Search for a target maximum zone-centre phonon frequency without LO shift among crystals that contain antimony

Calculations with PBE in GPAW determine the maximum zone-centre phonon frequency without LO shift of 16 crystals that contain antimony, one at a time, until one comes to 272.45 cm⁻¹, within 20.00 cm⁻¹. Below, each candidate is listed with its known mean atomic mass.

```
candidate          mean atomic mass (u)
Al2GaSbAs2 (Cm)                   65.88
In2SbP (P-4m2)                    95.59
Ga2InSb3 (Imm2)                  103.26
K2CuSb (Cmcm)                     65.88
Al3Ga2Sb3As2 (Cm)                 73.55
Al3SbAs2 (Imm2)                   58.76
NaSb (P4/mmm)                     72.38
InSb (wurtzite)                  118.29
KNa2SbCl6 (P4/m)                  41.95
K2LiSb (Cmcm)                     51.72
CdSb2 (Pna2_1)                   118.64
KSbS2 (R-3m)                      56.24
B2SbAs (P3m1)                     54.58
Li2AgSb (Cmcm)                    60.88
TaSbO5 (I4mm)                     54.67
AlIn2SbP2 (I-4m2)                 73.39
```

Earlier data on crystals that contain antimony show that the maximum zone-centre phonon frequency without LO shift is mostly lower where the mean atomic mass is higher. This holds for crystals that contain antimony and directs the search.

1. Al3SbAs2 comes first and gives a maximum zone-centre phonon frequency without LO shift of 342.31 cm⁻¹.
2. Since the value is above the target, Al2GaSbAs2 is chosen for its higher mean atomic mass of 65.88 u. Its result is 342.28 cm⁻¹.
3. Too high, so the search moves to a higher mean atomic mass. Al3Ga2Sb3As2, with 73.55 u, gives 331.24 cm⁻¹.
4. A linear estimate from the last two results gives a mean atomic mass of about 114.39 u. Of the remaining candidates, InSb (118.29 u) is closest. It yields 166.80 cm⁻¹.
5. By a straight line through the two latest results, the target lies near a mean atomic mass of 89.55 u. The nearest remaining candidate is In2SbP, with 95.59 u, which gives 263.93 cm⁻¹.

This crystal satisfies the target, and no further candidates are needed.